The question is at which biaxial strain in its plane the electron affinity of AlN (single layer) reaches 2.29 eV, within 0.01 eV. Calculations with PBE in Quantum ESPRESSO 7.5 provide the answer. Only the settings -1.6, -0.8, 0, +0.8 and +1.6 % can be examined, as the runs are restricted to these values.

The value obtained at 0 %, the starting point, is 2.42 eV.

Since the value exceeds the target and one run gives no indication of direction, the next calculation is placed at +1.6 %, yielding 2.56 eV.

A straight line through the last two results reaches the target at about -1.49 %. The nearest available setting is -1.6 %, which gives 2.29 eV.

That result falls within the tolerance, which brought the search to an end.